# The volume per atom of Si2GeSnO8 (Imm2) as a function of share of Si replaced by Hf

Our task is to find the share of Si replaced by Hf that brings the volume per atom of Si2GeSnO8 (Imm2) to 9.5 Å³, within 0.1 Å³. Each trial is a calculation with SevenNet-l3i5, run in SevenNet. The available settings are limited to 0, 25, 50, 75 and 100 %. Other settings cannot be computed.

We start at 50 %. The result is 10.7 Å³.

Too high. Since one run gives no direction, the next run is at 0 %, and it yields 9.5 Å³.

We are now within the tolerance, and the search is complete.